Using PBEsol in VASP 6.6.1, I search for the biaxial strain in the (001) plane that gives Li4GeO4 (P-1) a band gap of 3.989 eV, with a tolerance of 0.005 eV. Only the following settings can be used for a run: -2, -1, 0, +1 and +2 %.

Starting at -2 %, I get 4.001 eV.

Because the first run, at the end of the range, gave a value that was too high, I could only move in one direction. I chose 0 % and obtained 3.970 eV.

A linear estimate from the last two runs puts the target near -1.2 %, so I run at -1 %, the closest setting available. It gives 3.988 eV.

The value is within the tolerance, which completes the search in three runs.